Matching the volume per atom of TiCo6Si3Ge3 (P3m1) to a goal through the biaxial strain in the (0001) plane

We want to find the biaxial strain in the (0001) plane at which TiCo6Si3Ge3 (P3m1) has a volume per atom of 12.308 Å³, give or take 0.040 Å³. To find it, we run PBE calculations in the unnamed code. The available settings are limited to -3, -2, -1 and 0 %.

The first calculation is done at 0 %. It comes out at 12.378 Å³. Our current value is too high, and stretching a crystal usually gives it more volume. The search therefore moves to -2 %, which gives 12.022 Å³. The results at -2 % and 0 % enclose the target, so -1 % comes next. It yields 12.202 Å³. Neither -1 % nor 0 %, which are neighbours among the settings, gives a result within the tolerance, although the target of 12.308 Å³ lies between their results. The closest is 0 %, with 12.378 Å³. A straight line between the two points reaches the target at about -0.4 %.

For reference, here are all of these runs again, in the order they were carried out.

| strain (%) | volume per atom (Å³) |
|---|---|
| 0 | 12.378 |
| -2 | 12.022 |
| -1 | 12.202 |